The question addressed here is what share of S replaced by Se gives LuS (rock salt) a volume per atom of 19.402 Å³, to within 0.100 Å³. Each step is a calculation with HSE06, carried out in the unnamed plane-wave code. The available settings are limited to 0, 25, 50, 75 and 100 %.

A first calculation at 100 % returns 22.199 Å³.

The first run used a setting at one end of the available range, and its value was too high. Only settings on one side therefore remain, and the next is 50 %, which gives 20.847 Å³.

That moved towards the target without reaching it. Going further, to 0 %, yields 19.430 Å³.

The result falls within the tolerance, which completes the search.